The task was to find, among 9 crystals of space group F-43m, one whose Debye temperature was 380.62 K within 9.00 K. Candidates were calculated one at a time with MACE-MPA-0 in MACE 0.3.16. Below is the mean atomic mass of each candidate, which was known before the search.

| candidate | mean atomic mass (u) |
|---|---|
| AlMo4Se8 | 80.20 |
| ZnIn4CdO8 | 54.65 |
| ZrSiO4 | 30.55 |
| InMo4S8 | 58.08 |
| ZnGa4CdO8 | 41.76 |
| GaAlSb2 | 85.06 |
| TaNbCo4 | 84.93 |
| ZnAl4CdO8 | 29.55 |
| MgCr4CdSe8 | 69.75 |

The choice was guided by earlier results for crystals of space group F-43m: a higher mean atomic mass mostly went with a lower Debye temperature.

The Debye temperature of ZnAl4CdO8, the first candidate, was 608.16 K. Too high: the next choice was MgCr4CdSe8, whose mean atomic mass was higher at 69.75 u. The result was 242.03 K. From a straight line through the two latest results, the target lay near a mean atomic mass of 54.53 u. We took ZnIn4CdO8, at 54.65 u, and obtained 381.90 K. This was the crystal the search had been looking for, found after three runs.